Which share of O replaced by N gives HfSn3O8 (C2/m) the wanted distance to the site's neighbours

Finding the share of O replaced by N at which the distance to the site's neighbours of HfSn3O8 (C2/m) is 2.11 Å, within 0.01 Å, took several SevenNet-0+D3(BJ) calculations in SevenNet, which I describe below. The settings open to us are 0, 4.17, 6.25 and 12.5 %, and no other values can be run.

My starting point was 0 %, and the result there was 2.09 Å.

With the first run at the very end of the range and its value too low, there was just one direction left to go. 6.25 % came next and gave 2.13 Å.

From a linear estimate based on the last two runs, the target should lie near 3.1 %, so I went to the nearest available setting, 4.17 %, and got 2.11 Å.

Since this lies within the tolerance, the search was complete after three runs.